The task is to find, among 11 crystals of space group Pm, one with a maximum zone-centre phonon frequency without LO shift of 262.6 cm⁻¹, within 7.0 cm⁻¹. Candidates are calculated one by one with PET-MAD-S 1.6 in UPET.

The table lists the volume per atom of each candidate from earlier calculations.

```
candidate     volume per atom (Å³)
Ti3TaSi4                     14.78
MgHg3SeS3                    26.14
HfTiIr2Si4                   14.90
Al2InSbAs4                   26.52
TiPt3Si3Ge                   15.57
Zn3CdSeS3                    21.73
Ba4ClF7                      20.56
Zn4TeSe2S                    23.34
Cd8Te3Se3S2                  30.18
Pt8Si5Ge3                    15.64
Ga3Au2Ir2Sn3                 19.60
```

The choice is guided by earlier results. For crystals of space group Pm, a larger volume per atom mostly means a lower maximum zone-centre phonon frequency without LO shift.

First comes TiPt3Si3Ge. The calculated maximum zone-centre phonon frequency without LO shift is 379.9 cm⁻¹. Too high. Next comes Zn4TeSe2S, whose volume per atom is larger at 23.34 Å³. Its result is 281.6 cm⁻¹. A linear estimate from the last two results points to a volume per atom of about 24.84 Å³. The closest candidate left is MgHg3SeS3, with 26.14 Å³. Its result is 329.6 cm⁻¹. MgHg3SeS3 does not follow the rule of thumb. Its result lies further from the target. The volume per atom is clearly not the only factor, and the search goes on. Since the result is too high, the next choice is Cd8Te3Se3S2, with a larger volume per atom of 30.18 Å³. The calculation gives 263.1 cm⁻¹. This crystal is the one we were looking for. The search ends after four runs.